Finding a crystal with the wanted volume per atom among crystals that contain selenium

Among 11 crystals that contain selenium, we look for a volume per atom of 22.161 Å³, within 0.400 Å³. One candidate at a time, rVV10 calculations in the unnamed plane-wave code give the volume per atom.

The known mean atomic mass of every candidate appears in the following table.

| candidate | mean atomic mass (u) |
|---|---|
| HgGeSe2 (P-6m2) | 107.79 |
| ZrHf2VSe8 (P-3m1) | 94.24 |
| Ti3Se2S4 (P-3m1) | 47.75 |
| W4Te7Se (P3m1) | 142.29 |
| W2Mo2Te5Se2S (Cm) | 115.63 |
| ZrWSe3S (P-3m1) | 90.67 |
| WMo3Se8 (Imm2) | 91.95 |
| SiSe2 (CdI2 type) | 62.01 |
| InBiTe2Se (R3m) | 131.59 |
| PtMoSe4 (P-6m2) | 101.15 |
| GeSnSe2 (P2_1/m) | 87.32 |

We choose candidates using a trend from earlier results for crystals that contain selenium: where the mean atomic mass is higher, the volume per atom is mostly larger. For W4Te7Se, the first candidate, we get 25.920 Å³. This is too high, so we move to a crystal with a lower mean atomic mass: W2Mo2Te5Se2S, with 115.63 u. It gives 24.265 Å³. From the last two points, a straight line gave about 81.74 u for the mean atomic mass at the target. GeSnSe2, with 87.32 u, was nearest among those left and gave 27.076 Å³. The result for GeSnSe2 moves away from the target, against the rule of thumb, so the mean atomic mass does not decide everything. We need a lower result, so we take Ti3Se2S4, with a lower mean atomic mass of 47.75 u. The calculation gives 20.600 Å³. Fitting a straight line to the last two results gives about 57.29 u for the mean atomic mass. The closest candidate left is SiSe2 (62.01 u), which yields 22.307 Å³. This crystal meets the target of 22.161 Å³, so the search ends after five runs.